This search varies the biaxial strain in the (001) plane for ScAlInN3 (Cm). The target is a mean nearest-neighbour distance of 2.0977 Å, give or take 0.0030 Å. The calculations use PBEsol in SIESTA. We can run at -3.6, -2.4, -1.2 and 0 %. No other settings are possible.

At 0 %, the first run yields 2.1204 Å. The value so far is too high. We know that stretching a crystal usually moves its atoms apart. This points to -1.2 % as the next setting. It gives 2.1090 Å. Drawing a straight line through the last two results gives about -2.4 %. The nearest setting we can use is -2.4 %. There the value is 2.0967 Å. This falls within the tolerance of the target value, 2.0977 Å. The search ends after three runs.